# Setting the density of TiMo (Cmmm) through the strain along [001] under uniaxial stress

The task was to find, by calculation with WC in ABINIT, the strain along [001] under uniaxial stress at which TiMo (Cmmm) has a density of 7.636 g/cm³ within 0.004 g/cm³. Keep in mind that we can run it at -1.5, 0, +1.5 and +3 %, and at no other setting.

I started at +1.5 %, which gave 7.666 g/cm³. The value so far is too high. Since stretching a crystal usually lowers its density, the next setting belongs on the side that corrects this, so I tried +3 %, which gives 7.637 g/cm³. That meets the target within the tolerance, so there was no need to go further. In all, the search used two runs.